We want the share of Si replaced by Ge at which MnSi (P2_13) has a maximum atomic spin moment of 1.038 μB, to within 0.010 μB. The runs below use PBEsol in GPAW 26.7.0. For this question, the choice is limited to 0, 25, 50, 75 and 100 %, since those are the only settings at which runs are possible.

The first run, at 100 %, gives 1.890 μB. Starting from an extreme setting, the first result was too high. Settings on that side are exhausted by definition, so we move inward to 50 %. The result there is 1.074 μB. The last change helped but fell short. Pushing on to 25 % yields 1.044 μB. This falls inside the tolerance, so no further runs are needed. In total the search took three runs.